The task: find the strain along [11-20] under uniaxial stress at which AlCo (R-3m) has a volume per atom of 11.987 Å³, give or take 0.006 Å³. Each trial is a PBEsol calculation run in VASP 6.6.1. The available settings are limited to -1.5, -0.75, 0, +0.75 and +1.5 %.

Run one is at 0 % and yields 11.948 Å³.

So far the result is too low. Here it helps that stretching a crystal usually gives it more volume. Following that, we move to +1.5 %, which gives 11.991 Å³.

That is close enough to the target of 11.987 Å³, and we can stop.